Locating the share of W replaced by Nb at which Ta3W5 (Pmmm) attains a given volume per atom

The aim here is to find the share of W replaced by Nb for which Ta3W5 (Pmmm) has a volume per atom of 16.646 Å³, within 0.070 Å³, using r2SCAN calculations in GPAW. Runs are limited to 0, 20, 60, 80 and 100 %, and no intermediate settings are available.

At 80 %, the starting point, the result is 17.758 Å³. As the result is too high and the direction of change is not yet known, a second calculation follows at 20 %. It yields 16.895 Å³. The last two results define a straight line that meets the target at about 3 %. At 0 %, the nearest setting available, the value is 16.620 Å³. The target value is thus reached within the tolerance, and the search ends at this point.

All runs mentioned in this section appear in the table that follows, arranged in the order of their execution.

| share replaced (%) | volume per atom (Å³) |
|---|---|
| 80 | 17.758 |
| 20 | 16.895 |
| 0 | 16.620 |